Which of these 11 crystals that contain hafnium has a density of 5.22 g/cm³, within 0.10 g/cm³? Each candidate is calculated in turn, with PBE+D3(BJ) in the unnamed plane-wave code.

The mean atomic mass of each candidate is already known:

```
candidate,structure,mean atomic mass (u)
HfNCl,R-3m,76
Hf2SnSe6,P-3m1,106
HfWS4,P-3m1,82
HfPtTe2Se2,Pm,131
Hf3ReS8,Pmm2,82
HfSn2Se2S4,P3m1,78
Hf2TeSe2S,P3m1,112
ZrHf2Se2S4,Cm,82
Hf2ReWSe3S5,Pm,94
HfSn2SeS5,Cm,73
HfPtTe4,P2/m,147
```

For crystals that contain hafnium, a higher mean atomic mass mostly goes with a higher density. We use this to pick the next candidate. The search begins with HfWS4, whose density is 7.04 g/cm³. Since the result is too high, the next candidate has a lower mean atomic mass. This is HfSn2SeS5, with 73 u. Its result: 5.24 g/cm³. The tolerance is met, so this is the crystal we wanted.